**Searching crystals that contain selenium for a target density**

Which of 8 crystals that contain selenium has a density of 6.5 g/cm³, within 0.1 g/cm³? This is found by calculations with LDA in CP2K 2026.2, one candidate at a time.

The mean atomic mass of each candidate is available beforehand. It is shown here.

| candidate | structure | mean atomic mass (u) |
|---|---|---|
| Te5Se | P1 | 119.5 |
| Zn2Cd2SeS3 | P3m1 | 66.3 |
| ZnHg3Te2Se2 | Cm | 135.0 |
| P2Se2O | P4/nmm | 47.2 |
| Bi2AsSeCl | I-4m2 | 121.5 |
| Sn6Te3Se2S | C2/m | 107.1 |
| Rb4TiSe4 | P-43m | 78.4 |
| AlGa2Tl3Se3S3 | Cm | 92.7 |

For crystals that contain selenium, earlier results indicate that mean atomic mass and density mostly rise together. The candidates are chosen with this in mind.

1. The search begins with Bi2AsSeCl. It gives 7.6 g/cm³.
2. This is too high. So a crystal with a lower mean atomic mass is taken next: Sn6Te3Se2S, with 107.1 u. It gives 6.5 g/cm³.

This is the crystal that was looked for, and the search ends.